Task: among 16 crystals of space group Cm, identify one whose effective hole mass is 1.455 mₑ to within 0.030 mₑ. The effective hole mass is obtained with PBEsol calculations in VASP, one crystal at a time. We begin with the band gap of each candidate, known from earlier calculations.

```json
[
  {"candidate": "Tl2Ge2I3Br3", "band gap (eV)": 0.55},
  {"candidate": "ZnPb4SeS4", "band gap (eV)": 0.85},
  {"candidate": "ZnCd2Te3", "band gap (eV)": 0.72},
  {"candidate": "Ga2InP3", "band gap (eV)": 1.05},
  {"candidate": "MgCd2HgSe4", "band gap (eV)": 0.52},
  {"candidate": "Al4InSb2As3", "band gap (eV)": 0.92},
  {"candidate": "AlGa3InAs3P2", "band gap (eV)": 0.88},
  {"candidate": "Cs3Mg3BrCl8", "band gap (eV)": 4.63},
  {"candidate": "Sb2As2Te3S3", "band gap (eV)": 0.43},
  {"candidate": "MgZn3Hg2Te6", "band gap (eV)": 0.39},
  {"candidate": "Zn3CdTe4", "band gap (eV)": 0.96},
  {"candidate": "Al5InP6", "band gap (eV)": 1.45},
  {"candidate": "AlInB2N4", "band gap (eV)": 0.95},
  {"candidate": "Zn2Cd2Te3S", "band gap (eV)": 0.48},
  {"candidate": "ScGa3In2N6", "band gap (eV)": 1.14},
  {"candidate": "Cd5SeS4", "band gap (eV)": 0.84}
]
```

Earlier results for crystals of space group Cm show that those with a larger band gap mostly have a larger effective hole mass. This guides the choice.

1. Candidate 1 is Ga2InP3, with an effective hole mass of 0.234 mₑ.
2. Since the value falls short of the target, we choose a larger band gap: Cs3Mg3BrCl8 (4.63 eV), which gives 1.469 mₑ.

This crystal therefore meets the requirement, which ends the search.